Among 9 crystals that contain indium, one with a Debye temperature of 459.2 K, within 6.0 K, is sought. Calculations with PBE in VASP are run one candidate at a time. The mean nearest-neighbour distance of every candidate is known from earlier calculations. We list them below.

| candidate | structure | mean nearest-neighbour distance (Å) |
|---|---|---|
| In2AsP | P-4m2 | 2.62 |
| GaInN2 | P-4m2 | 2.04 |
| GaInAs2 | P-4m2 | 2.55 |
| In5Sb2As2P | R3m | 2.69 |
| TaInO2 | P-6m2 | 2.21 |
| NaInSe | P4/mmm | 2.83 |
| AlIn2As3 | P3m1 | 2.57 |
| InTe | NiAs type | 3.16 |
| GaInP2 | P-4m2 | 2.45 |

We choose candidates using a trend in earlier results for crystals that contain indium. In these, the Debye temperature is mostly lower when the mean nearest-neighbour distance is larger.

For NaInSe, the first candidate, the calculated Debye temperature is 169.8 K. This is under the target. Next is GaInN2, with a smaller mean nearest-neighbour distance of 2.04 Å. The result is 463.1 K. The result is close enough to the target of 459.2 K. This crystal is the answer, found after two runs.